This search sought the strain along [100] under uniaxial stress giving HfTi3Si2Ge2 (Pm) a density of 6.873 g/cm³, within 0.007 g/cm³. All runs used PBEsol with VASP 6.6.1. Runs were possible only at -2, -1, 0, +1 and +2 %.

The search started at 0 %, which gave 6.947 g/cm³.

The last value came out too high. As stretching a crystal usually lowers its density, the appropriate side was clear, and +2 % produced 6.873 g/cm³. This was close enough to 6.873 g/cm³ to end the search. In total it took two runs.